Calculations with PET-OMAD-S in UPET 0.3.1, made for one candidate at a time, are to find which of 11 crystals that contain tin has a shear modulus of 143.8 GPa, within 5.0 GPa.

For each candidate the mean nearest-neighbour distance is already known from earlier work of this kind and appears in the table that follows.

| candidate | mean nearest-neighbour distance (Å) |
|---|---|
| In2CdSnAs3P (P1) | 2.5751 |
| CdSnBiAs (R3m) | 2.6872 |
| ZnIn2SnN4 (Pm) | 2.0699 |
| Cs2HgSnTe4 (I-42m) | 3.0358 |
| Ag5PdSn2 (Pmm2) | 2.8404 |
| SiSn2 (I4_1/amd) | 2.7885 |
| CdSn3Se4 (R-3m) | 2.9194 |
| Cd3SnS4 (Pm-3m) | 2.7361 |
| Si4GeSn3 (P-43m) | 2.4960 |
| CuAgHgSnS4 (I-4) | 2.3528 |
| SiGe4SnN8 (C2/m) | 1.9267 |

Among crystals that contain tin, a larger mean nearest-neighbour distance has mostly gone together with a lower shear modulus in earlier results, and the choice of candidates follows this trend. For Cd3SnS4, the first candidate, the calculated shear modulus is 32.0 GPa. This is too low, so a crystal with a smaller mean nearest-neighbour distance comes next: SiGe4SnN8, with a mean nearest-neighbour distance of 1.9267 Å. It gives 165.5 GPa. A straight line through the last two results suggests a mean nearest-neighbour distance near 2.0583 Å. ZnIn2SnN4, at 2.0699 Å, is the nearest remaining candidate and yields 55.0 GPa. Taken together, the results and the rule that guided the search place the wanted crystal at a mean nearest-neighbour distance between 1.9267 Å and 2.0699 Å. None of the candidates not yet computed falls in this interval, so the search ends without a match. The closest result is that of SiGe4SnN8, at 165.5 GPa.